**Selection from crystals of space group Pm that contain tin on the basis of density of states near the Fermi level**

Among 11 crystals of space group Pm that contain tin, the one with a density of states near the Fermi level of 0.54 states/eV per atom, within 0.02 states/eV per atom, was sought. The density of states near the Fermi level was calculated for one candidate at a time at the PBEsol level with the unnamed plane-wave code. The mean atomic mass of each candidate, which is already known, is listed in the following table.

```
candidate      mean atomic mass (u)
Ag3Au3Sn2                     144.0
Ni3Ag3Sn2                      92.1
Nb3Ru3Si2GeSn                  82.9
Ag5PdSn2                      110.4
CuAg4PdSn2                    104.9
Ti4GeSn2C                      64.2
Co3Mo3Si2GeSn                  71.2
NiAg5Sn2                      104.4
Ag5AuSn2                      121.7
Ni3Au3Sn2                     125.6
Nb3Pt3Si2GeSn                 111.1
```

Earlier results for crystals of space group Pm that contain tin show that those with a higher mean atomic mass mostly have a lower density of states near the Fermi level. This trend was used to guide the choice of candidates.

1. The calculation for Nb3Pt3Si2GeSn, chosen as the first candidate, yielded 0.45 states/eV per atom.
2. The result lay below the target. Accordingly, a candidate with a lower mean atomic mass was selected, namely NiAg5Sn2 (104.4 u), which gave 0.37 states/eV per atom.
3. The value for NiAg5Sn2 runs against the assumed trend and lies further from the target, which shows that more than the mean atomic mass is involved. Further candidates were considered. A crystal with a lower mean atomic mass was required, since the result was too low. For Nb3Ru3Si2GeSn, with 82.9 u, the calculation yielded 0.54 states/eV per atom.

With this value, the crystal sought was found, and no further candidates were examined.